### Elastic constant C11 across crystals that contain caesium: finding a suitable candidate

The task is to find which of 13 crystals that contain caesium has an elastic constant C11 of 212 GPa, within 8 GPa. The elastic constant C11 is computed with MACE-MPA-0 in MACE, one candidate at a time.

Earlier calculations give the following values of mean nearest-neighbour distance for the candidates:

```
candidate,structure,mean nearest-neighbour distance (Å)
Cs2LiGaI6,P4/mmm,3.1010
CsAsO2,P6_3/mmc,2.4560
CsBiO2,R-3m,2.6298
CsPbBr3,cubic perovskite,3.2555
CsBaI2Cl,P4/mmm,3.4901
CsKNb2O6,P4/mmm,2.2267
CsAlS2,Fd-3m,2.7285
Cs2AuAsI6,P4/mmm,3.1468
CsErSe4,P4/nbm,2.7471
CsGaRe2O6,P4/mmm,2.0193
Cs2NaMoF6,Fm-3m,2.3687
Cs2LaTa2O8,P4/mmm,2.3128
Cs2Zn3SeN2,P6/mmm,2.4590
```

Earlier results for crystals that contain caesium show that those with a larger mean nearest-neighbour distance mostly have a lower elastic constant C11. We use this to guide the choice of the next candidate.

Starting with Cs2LaTa2O8, we obtain 168 GPa. The result falls short, so we pick CsGaRe2O6, with a smaller mean nearest-neighbour distance of 2.0193 Å. Its result is 218 GPa. This crystal meets the target of 212 GPa within the tolerance, so it is the one we were looking for, found after two runs.